For GaIn3TeSe3 (P3m1), the pressure is sought at which the lattice parameter a equals 4.0084 Å within 0.0030 Å. The search uses PBE+D3(BJ) as implemented in GPAW 26.7.0. Runs may be carried out at 0, 0.5, 1 and 2 GPa, and at no other settings.

Run one is made at 0 GPa and gives 4.0269 Å.

It is known that pressure usually shortens the lattice parameters. With the present value too high, the search therefore moves to 1 GPa, which returns 3.9920 Å.

The last two points, joined by a straight line, meet the target at around 0.53 GPa. Taking the nearest available setting, 0.5 GPa, the result is 4.0090 Å.

The target is reached to within tolerance, and the search ends.